Our aim was to locate the thickness of a film with (11-20) faces at which AlIn3P4 (P3m1) has an ionisation energy of 5.98 eV, allowing a deviation of 0.02 eV, and we did this through a series of HSE06@PBE calculations in GPAW. We took the crystal structures as relaxed earlier with PBEsol. Our runs are restricted to 4.1, 6.1, 8.1 and 10.2 Å, which means any answer must come from among these points.

The search opened with a run at 8.1 Å, which gave 5.89 eV.

The result lay too low. To learn which way to move, we ran a second calculation at 6.1 Å, giving 5.97 eV.

The result matches the target of 5.98 eV within the tolerance, and with two runs made the search was finished.